Calculations with PBE in SIESTA 5.4.2 are used to search 11 films that contain bromine for an ionisation energy of 5.177 eV, within 0.070 eV. One candidate is calculated at a time. The geometries were taken from an earlier relaxation with PBEsol.

For each candidate, the band gap is already known from previous calculations and is listed below.

\begin{tabular}{lrrr}
\hline
candidate & crystal structure & film & band gap (eV) \\
\hline
Na2Li3Br5(001) & – & 14 Å, Na at the surface & 5.2 \\
LiBr(001) & – & 14 Å, Li at the surface & 5.3 \\
Li3Cu2Br5(001) & – & 14 Å, Cu at the surface & 1.2 \\
YTlBr4(010) & Cmmm & 10.5 Å & 3.1 \\
Ti2SnBrN3(110) & P4/mmm & 4.3 Å & 0.4 \\
Si3Br(111) & – & 9 Å, H-capped, Br at the surface & 0.9 \\
CsVBr3(11-20) & P6\_3/mmc & 7.5 Å & 0.6 \\
K5Br2Cl3(100) & Immm & 4.5 Å & 4.9 \\
Cs5Br4Cl(100) & I4/m & 16.9 Å & 4.4 \\
MnSbS2Br(010) & C2/m & 3.8 Å & 1.1 \\
Cs3Rb3IBr2Cl3(100) & Cmm2 & 8.7 Å & 4.1 \\
\hline
\end{tabular}

Among films that contain bromine, a larger band gap has in earlier results mostly gone with a higher ionisation energy. The choice of candidates is guided accordingly.

The search begins with CsVBr3(11-20). Its ionisation energy is calculated as 2.978 eV.

With the result too low, a candidate with a larger band gap is selected, namely K5Br2Cl3(100) at 4.9 eV. It yields 5.701 eV.

From a straight line through the previous two results, the target should lie at a band gap of about 4.1 eV. The nearest remaining crystal, Cs3Rb3IBr2Cl3(100) at 4.1 eV, gives 4.647 eV.

A straight line through the last two results puts the target at a band gap of about 4.5 eV. Of the remaining candidates, Cs5Br4Cl(100) comes nearest (4.4 eV), and it gives 5.164 eV.

The crystal sought has thus been found after four runs.